### Selection from films with (10-10) faces by surface energy

Calculations with PBE in VASP are made one candidate at a time to find which of 15 films with (10-10) faces has a surface energy of 0.789 J/m², within 0.070 J/m². The mean nearest-neighbour distance of each candidate is known from earlier calculations and is listed below.

\begin{tabular}{lrrr}
\hline
candidate & crystal structure & film & mean nearest-neighbour distance (Å) \\
\hline
Ni2Pd(10-10) & CdI2 type & 6.9 Å & 2.4525 \\
InAgO2(10-10) & R-3m & 4.8 Å & 2.0662 \\
Sc(10-10) & hcp & 8.6 Å & 3.1391 \\
SiSnC2(10-10) & P6\_3mc & 11.6 Å & 1.9399 \\
ZnCo(10-10) & NiAs type & 4.5 Å & 2.4071 \\
Al(10-10) & P6\_3/mmc & 4.9 Å & 2.7638 \\
TiAlC2(10-10) & R-3m & 4.4 Å & 1.8715 \\
CuAuSn2(10-10) & P-3m1 & 7.5 Å & 2.6775 \\
NiSb(10-10) & NiAs type & 10.3 Å & 2.5559 \\
AlN(10-10) & wurtzite & 5.4 Å & 1.8005 \\
Hf2CrN3(10-10) & P-3m1 & 5.5 Å & 2.0139 \\
NiPd(10-10) & P-3m1 & 4.7 Å & 2.4811 \\
LaCl3(10-10) & P6\_3/m & 13.2 Å & 2.9331 \\
Al3Ni2(10-10) & P-3m1 & 3.5 Å & 2.3978 \\
ScVC2(10-10) & R-3m & 5.3 Å & 1.8986 \\
\hline
\end{tabular}

Earlier results for films with (10-10) faces show that a larger mean nearest-neighbour distance mostly comes with a lower surface energy. This trend guides the choice of candidates.

The calculation for AlN(10-10), chosen first, gives a surface energy of 1.970 J/m². Since the value exceeds the target, a crystal with a larger mean nearest-neighbour distance is chosen next. This is NiPd(10-10), at 2.4811 Å, which gives 1.423 J/m². Too high. Moving to a larger mean nearest-neighbour distance, the next candidate is LaCl3(10-10) (2.9331 Å), with a result of 0.114 J/m². A straight line through the last two results puts the target at a mean nearest-neighbour distance of about 2.7000 Å. Of the remaining candidates, CuAuSn2(10-10) comes nearest (2.6775 Å) and gives 0.646 J/m². The linear estimate from the last two results is a mean nearest-neighbour distance of about 2.6088 Å. NiSb(10-10), with 2.5559 Å, is the nearest remaining candidate. Its result is 0.794 J/m². The result agrees with the target of 0.789 J/m² within the tolerance. The search ends with this crystal.